Calculations with rVV10 in the unnamed code are made for one candidate at a time, to find which of 11 crystals of space group Pmn2_1 has a lattice parameter a of 4.34 Å within 0.03 Å.

The mean atomic mass of each candidate is already known and is listed below.

<table>
<tr><th>candidate</th><th>mean atomic mass (u)</th></tr>
<tr><td>GeSnSe2</td><td>87.32</td></tr>
<tr><td>TiSnSe4</td><td>80.41</td></tr>
<tr><td>GePbSe2</td><td>109.44</td></tr>
<tr><td>ZrPtSi2</td><td>85.62</td></tr>
<tr><td>SnPbSeS</td><td>109.24</td></tr>
<tr><td>AuHO2</td><td>57.49</td></tr>
<tr><td>TiPtSi2</td><td>74.78</td></tr>
<tr><td>WTe2</td><td>146.35</td></tr>
<tr><td>Ge2SeS</td><td>64.07</td></tr>
<tr><td>HfPtSi2</td><td>107.44</td></tr>
<tr><td>Pb2SeS</td><td>131.36</td></tr>
</table>

Among crystals of space group Pmn2_1, a larger lattice parameter a is mostly seen where the mean atomic mass is higher, according to earlier results. This guides the selection.

1. A lattice parameter a of 4.06 Å is obtained for the first candidate, TiPtSi2.
2. As the value is too low, GeSnSe2 is calculated next, its mean atomic mass being higher at 87.32 u. The result is 4.09 Å.
3. The value lies below the target. The next candidate, HfPtSi2, has a higher mean atomic mass (107.44 u) and yields 4.13 Å.
4. The result falls short of the target, and a candidate with a higher mean atomic mass is therefore chosen, namely Pb2SeS (131.36 u). It yields 4.34 Å.

The crystal sought is thus found after four runs.